Which of 9 crystals that contain oxygen has a band gap of 1.78 eV, within 0.10 eV? I calculate the band gap candidate by candidate with r2SCAN in GPAW 26.7.0. The table below lists the formation energy of each candidate, taken from earlier calculations.

| candidate | structure | formation energy (eV/atom) |
|---|---|---|
| In2SiGeO7 | Cm | −2.137 |
| LuYAl2O6 | P2_1/c | −3.353 |
| BaBiO3 | cubic perovskite | −1.956 |
| Ba2SrSn3O9 | P-3m1 | −2.453 |
| HfSn3O8 | I-42m | −2.230 |
| Sr3VPO8 | R3m | −3.096 |
| PtO2 | Pnnm | −0.613 |
| CeCdCuO4 | I4mm | −1.986 |
| LaTiAl2O6 | P-3m1 | −3.094 |

I guide the choice by a trend seen in earlier results for crystals that contain oxygen: those with a higher formation energy mostly have a smaller band gap.

I begin with LuYAl2O6 and obtain a band gap of 3.60 eV. The value is above the target. I move to Ba2SrSn3O9, whose formation energy is higher (−2.453 eV/atom), and obtain 1.75 eV. The calculation for Ba2SrSn3O9 gives 1.75 eV, which meets the target of 1.78 eV. The search is finished after two runs.